Targeting a specified minimum direct gap in Ge2SnN4 (R3m) through control of biaxial strain in the (0001) plane

At what biaxial strain in the (0001) plane does Ge2SnN4 (R3m) attain a minimum direct gap of 0.370 eV, to within 0.020 eV? Calculations with PBE in GPAW are used to answer this. Calculations are available only at the following settings: 0, +0.8, +1.6 and +2.4 %.

The search begins at 0 %, where the result is 0.725 eV. The first run lay at the limit of the available settings, and its value is too high. Of the settings left, +0.8 % is taken next. The result is 0.625 eV. A linear estimate from the last two runs places the target near +2.84 %. The closest setting available is +2.4 %, which yields 0.380 eV. At +2.4 % the value of 0.380 eV meets the target, and the search concludes after three runs.

All runs of this study are tabulated below in the order of their execution.

| strain (%) | minimum direct gap (eV) |
|---|---|
| 0 | 0.725 |
| 0.8 | 0.625 |
| 2.4 | 0.380 |